Calculations with LAK in VASP 6.6.1 are used to find which of 9 crystals that contain oxygen has a density of 3.9 g/cm³. Candidates are taken one by one, and a deviation of up to 0.2 g/cm³ is accepted.

The known mean atomic masses of the candidates are listed below.

| candidate | mean atomic mass (u) |
|---|---|
| NbVWMoO10 (Pmm2) | 41.7 |
| MgAl2O4 (R3m) | 20.3 |
| Li2O (antifluorite) | 10.0 |
| SbO2 (fluorite) | 51.3 |
| Ba2ZrTiO6 (Amm2) | 51.0 |
| ZrHf2TiO8 (P-42m) | 52.0 |
| MgTiO3 (R-3) | 24.0 |
| BaTiO3 (P4mm) | 46.6 |
| Zr2HfPb3O9 (P3m1) | 75.1 |

Among crystals that contain oxygen, a higher mean atomic mass mostly goes with a higher density, according to earlier results. The search uses this as a guide. SbO2 is calculated first. The result is 7.0 g/cm³. The result is above the target. A crystal with a lower mean atomic mass is next, MgAl2O4 at 20.3 u, and it gives 3.6 g/cm³. A straight line through the last two results puts the target at a mean atomic mass of about 23.0 u. Of the remaining candidates, MgTiO3 comes nearest, with 24.0 u, and gives 3.8 g/cm³. That matches the target of 3.9 g/cm³, so this is the crystal sought. The search stops here.